Screening crystals that contain indium for mean nearest-neighbour distance

Among 11 crystals that contain indium, which has a mean nearest-neighbour distance of 1.921 Å, within 0.040 Å? We calculate the mean nearest-neighbour distance for one candidate after another with MACE-MPA-0 in MACE 0.3.16.

The mean atomic mass is already known for each candidate:

| candidate | mean atomic mass (u) |
|---|---|
| InBSbAs (Pmm2) | 80.6 |
| In4SbAs3 (P-43m) | 100.7 |
| In2BN3 (P3m1) | 47.1 |
| AlGaIn2N4 (I-4) | 47.8 |
| InCuO (P4_222) | 64.8 |
| SrIn2As2 (P6_3/mmc) | 93.4 |
| Al7InN8 (P-3m1) | 26.0 |
| Ba10Al10InPb (Pmm2) | 89.3 |
| InBP2 (P3m1) | 46.9 |
| Al2InN3 (Cmc2_1) | 35.1 |
| TaInSe4 (Cmmm) | 101.9 |

The choice is guided by a trend seen in earlier results for crystals that contain indium: a higher mean atomic mass mostly comes with a larger mean nearest-neighbour distance.

Start with InBSbAs. The result is 2.311 Å. This result is too high. A crystal with a lower mean atomic mass is tried next. That is AlGaIn2N4, with a mean atomic mass of 47.8 u. It gives 1.983 Å. The line through the two most recent results reaches the target near a mean atomic mass of 41.6 u. We take InBP2 (46.9 u) and obtain 2.136 Å. The result for InBP2 moved away from the target, against the rule of thumb. The mean atomic mass is therefore not the only factor. The search continues. To bring the result down, a crystal with a lower mean atomic mass is chosen, namely Al2InN3 at 35.1 u, and it yields 1.949 Å. The search therefore ends with this crystal.